Selection by minimum direct gap among crystals of three elements

The minimum direct gap of 10 crystals of three elements is computed candidate by candidate at the PBEsol level in GPAW until a value of 2.02 eV within 0.06 eV is obtained. The mean atomic mass of each candidate, known beforehand, is listed below.

```
candidate          mean atomic mass (u)
NaAgBr2 (P3m1)                       73
Zn2SnS3 (P3m1)                       58
LaH2F (P6/mmm)                       40
KLaO2 (P6_3/mmc)                     53
AgAsF4 (Cmmm)                        43
MgSnO2 (P3m1)                        44
CdZnS2 (P6_3mc)                      60
SrCN2 (R-3m)                         32
Na2Zn2S3 (P2_1/c)                    39
CaMoS4 (I4_1/a)                      44
```

In previous results for crystals of three elements, the mean atomic mass and the minimum direct gap tend to move in opposite directions, so a higher mean atomic mass is taken to indicate a smaller minimum direct gap when candidates are selected.

Calculation of the first candidate, SrCN2, gives 4.18 eV. The value exceeds the target, so a candidate with a higher mean atomic mass is chosen. For Zn2SnS3 (58 u), 0.89 eV is obtained. Linear estimation based on the last two results indicates a mean atomic mass of roughly 49 u. The candidate nearest to this, KLaO2 at 53 u, results in 1.44 eV. The value falls short of the target, so a candidate with a lower mean atomic mass is chosen. For MgSnO2 (44 u), 1.23 eV is obtained. The value obtained for MgSnO2 does not follow the expected trend, suggesting that factors other than mean atomic mass play a role. Further candidates are calculated. A lower mean atomic mass is sought next because the value is too low, and Na2Zn2S3, with a mean atomic mass of 39 u, gives 2.05 eV. This crystal is therefore the one sought, and the search was ended after five runs.